## Films that contain phosphorus: a search by electron affinity

Goal: an electron affinity of 4.326 eV, within 0.030 eV. Candidates: 9 films that contain phosphorus. Method: LDA in GPAW, one candidate per run. The geometries used here were relaxed with another method, PBEsol. The band gap of every candidate is known from earlier calculations. Here they are.

| candidate | crystal structure | film | band gap (eV) |
|---|---|---|---|
| Al2InAs2P(100) | I-4m2 | 4.1 Å | 1.505 |
| InP(110) | zinc blende | 12.5 Å | 1.039 |
| Ga2AsP(11-20) | P3m1 | 5.9 Å | 0.846 |
| BeSnP2(110) | – | 10 Å, P at the surface | 0.374 |
| Ga3InSb2AsP(010) | Cm | 4.2 Å | 1.323 |
| GaTlAsP(11-20) | P3m1 | 8.2 Å | 0.968 |
| B4PN3(11-20) | P3m1 | 5.4 Å | 1.015 |
| Ga2InP3(100) | I-4m2 | 3.9 Å | 1.505 |
| Ga3AsP2(010) | Cm | 17.5 Å | 0.891 |

Earlier results for films that contain phosphorus help here. In these, the electron affinity is mostly smaller when the band gap is larger.

We begin with Ga3InSb2AsP(010) and get 3.802 eV. Below the target. The next candidate, Ga3AsP2(010), has a smaller band gap of 0.891 eV. It gives 4.430 eV. The last two results give a straight line. The target lies at a band gap of about 0.963 eV. Of the candidates left, GaTlAsP(11-20) is closest (0.968 eV). It gives 4.228 eV. Result: no crystal found. The runs so far and the search rule place the band gap between 0.891 eV and 0.968 eV. No untried candidate lies in that range. The closest value came from GaTlAsP(11-20), with 4.228 eV.